The aim is to find which of 13 crystals that contain hafnium has a formation energy of -2.31 eV/atom, within 0.10 eV/atom. The formation energy is calculated with PBE in VASP, one candidate at a time.

The candidates, with their known mean atomic mass:

| candidate | structure | mean atomic mass (u) |
|---|---|---|
| Hf3SiO8 | R-3 | 58 |
| Hf2InAgO6 | P4/mmm | 68 |
| BaNaHfBiO6 | F-43m | 64 |
| HfW3C4 | P-43m | 97 |
| HfTiGaCuO6 | R3 | 46 |
| Hf2SiGeS2 | P-4m2 | 87 |
| Ca2ZrHfO6 | Fm-3m | 45 |
| HfNiGe5 | P4/mmm | 86 |
| Hf4CN3 | Cmmm | 96 |
| Hf5C2N3 | R-3m | 96 |
| HfNbN2 | R-3m | 75 |
| Hf2AsBrO2 | P2_1 | 91 |
| Ba3HfF10 | Pmmm | 56 |

For crystals that contain hafnium, earlier results show mean atomic masses and formation energies rising together in most cases, and the choice of candidates follows this.

Hf3SiO8 comes first and gives -3.13 eV/atom. Since the value falls short of the target, HfNbN2 follows, with a higher mean atomic mass (75 u) and a result of -1.41 eV/atom. Since the value exceeds the target, BaNaHfBiO6 follows, with a lower mean atomic mass (64 u) and a result of -2.22 eV/atom. This is within tolerance of the target, -2.31 eV/atom, so this crystal is the one sought. The search took three runs.